It was to be determined at which pressure the minimum direct gap of LaNb2AgO7 (I-4m2) comes to 0.56 eV within 0.03 eV. Calculations were performed with SIESTA 5.4.2 at the PBE level. Structural relaxation had been performed with PBEsol before the calculations reported here. The accessible settings are restricted to 0, 2.5, 5, 7.5 and 10 GPa, and no runs are possible at any other value.

At 10 GPa, a value of 0.29 eV was obtained in the first run.
A value below the target was obtained in the first run, which used a setting at one end of the range. The search is therefore continued on the one remaining side, with 5 GPa. The result is 0.57 eV.
The tolerance is met, and the search is concluded with two runs in total.